Which of 10 crystals of space group R3 attains a band gap of 4.6 eV, within a tolerance of 0.2 eV? Candidates are calculated in turn, at the PBEsol+DMFT level in w2dynamics. Before these calculations, the structures were relaxed using r2SCAN. DMFT describes the paramagnet at 600 K. The following table lists the known mean atomic mass of all candidates.

| candidate | mean atomic mass (u) |
|---|---|
| Hf2ZnCuO6 | 58 |
| TaWMoN3 | 84 |
| TaWMoAs3 | 114 |
| TaWMoP3 | 92 |
| Hf2FeNiO6 | 57 |
| Mn2FeNiO6 | 32 |
| TaNbH2O6 | 37 |
| Fe8Si7Ge | 45 |
| Mg2TiSnO6 | 31 |
| Fe4SiGe3 | 59 |

Which candidate to try is decided with reference to crystals of space group R3, for which earlier work shows that a higher mean atomic mass is mostly accompanied by a smaller band gap.

The first candidate is Mn2FeNiO6, whose band gap comes out at 1.8 eV. Being too low, the result points towards a lower mean atomic mass. The choice falls on Mg2TiSnO6 (31 u), which gives 4.7 eV. This is the crystal that was sought, and the search ends after two runs.